**Searching crystals of three elements for a target minimum direct gap**

Among 10 crystals of three elements, which one has a minimum direct gap of 1.13 eV, within 0.10 eV? We calculate the minimum direct gap one candidate at a time with LDA in CP2K 2026.2.

Each candidate's mean nearest-neighbour distance is already known from earlier calculations, and the table below lists them:

| candidate | structure | mean nearest-neighbour distance (Å) |
|---|---|---|
| AlGa2P3 | P3m1 | 2.3412 |
| InB7N8 | Amm2 | 1.4711 |
| YAlO3 | R-3c | 1.9354 |
| Mg4Cd3O7 | Imm2 | 2.0113 |
| Si2GeSn | Pmm2 | 2.4227 |
| B4PN3 | R-3m | 1.5023 |
| Cd4Se3S | Cm | 2.5664 |
| ScGaN2 | P-4m2 | 1.9929 |
| Na3AsS4 | I-43m | 2.4208 |
| GaBP2 | R3m | 2.0553 |

For crystals of three elements, earlier results show that the mean nearest-neighbour distance and the minimum direct gap mostly move in opposite directions, with a larger mean nearest-neighbour distance going along with a smaller minimum direct gap, and that guides the search.

Beginning with Cd4Se3S, we get a minimum direct gap of 0.49 eV. Since that is too low, Si2GeSn, with a smaller mean nearest-neighbour distance of 2.4227 Å, is next. Result: 0.37 eV. For Si2GeSn the rule of thumb fails, and the result drifts away from the target. So the mean nearest-neighbour distance isn't everything, and we carry on. Since that is too low, GaBP2, with a smaller mean nearest-neighbour distance of 2.0553 Å, is next. Result: 1.27 eV. The result is too high, so a crystal with a larger mean nearest-neighbour distance comes next: AlGa2P3, with a mean nearest-neighbour distance of 2.3412 Å. It gives 1.85 eV. The rule of thumb let us down with AlGa2P3, whose result moved away from the target. The mean nearest-neighbour distance is only part of the picture, and we continue. We're above the target, so we pick Na3AsS4, whose mean nearest-neighbour distance of 2.4208 Å is larger. That gives 1.15 eV. This is the one we wanted, and the search ends after five runs.